The target is a volume per atom of 14.189 Å³ for WMoSi3Ge (P4mm), within 0.040 Å³, and the setting to be found is the biaxial strain in the (001) plane. All runs use PET-MAD-S 1.6 in UPET. Runs are possible at 0, +0.75, +1.5 and +2.25 % and at no other setting.

We start at +0.75 %, which gives 13.898 Å³.

With the result too low, the choice of the next setting follows from the fact that stretching a crystal usually gives it more volume. Running +1.5 % gives 14.075 Å³.

The straight line through the last two points crosses the target at about +1.98 %. Running at +2.25 %, the closest available setting, gives 14.262 Å³.

The search ends without a setting inside the tolerance. Settings +1.5 % and +2.25 % are neighbours, and their results bracket 14.189 Å³ without either falling within range. Of the two, +2.25 % comes closest with 14.262 Å³. Interpolating linearly between them puts the target at about +1.96 %.